# Search among crystals that contain yttrium for a specified transverse speed of sound

For 8 crystals that contain yttrium, the transverse speed of sound is computed one by one with PET-OMat-S using UPET, until a value of 4.4 km/s within 0.1 km/s is found.

Known values of the mean atomic mass are given for all candidates in the following table.

| candidate | mean atomic mass (u) |
|---|---|
| YNbC2 (R-3m) | 51.46 |
| YSb (rock salt) | 105.33 |
| ErYCdHg (F-43m) | 142.29 |
| YZnCu (Imm2) | 72.61 |
| Y3Au3Se5S (R3) | 107.05 |
| YSc2N3 (P2_1/m) | 36.81 |
| YHfNbAl (Pmm2) | 96.82 |
| Y4Sc3AlN8 (P2/m) | 39.35 |

In earlier results for crystals that contain yttrium, the mean atomic mass and the transverse speed of sound mostly change in opposite directions: a higher mean atomic mass is accompanied by a lower transverse speed of sound. The choice of candidates follows this trend.

A first calculation is made for YSc2N3, giving 5.2 km/s.

The value exceeds the target. Next, Y4Sc3AlN8 is chosen for its higher mean atomic mass (39.35 u), and 4.7 km/s is obtained.

Too high a value calls for a higher mean atomic mass, and YZnCu, with 72.61 u, is calculated next, yielding 1.8 km/s.

A straight line through the last two results puts the target at a mean atomic mass of about 42.79 u. Of the candidates left, YNbC2 comes nearest, at 51.46 u. It gives 4.6 km/s.

On the basis of the results obtained and the rule by which the search was guided, the wanted crystal is expected to have a mean atomic mass between 51.46 u and 72.61 u. No untried candidate falls within this range, and the search is therefore closed without a match. The closest result, 4.6 km/s, was obtained for YNbC2.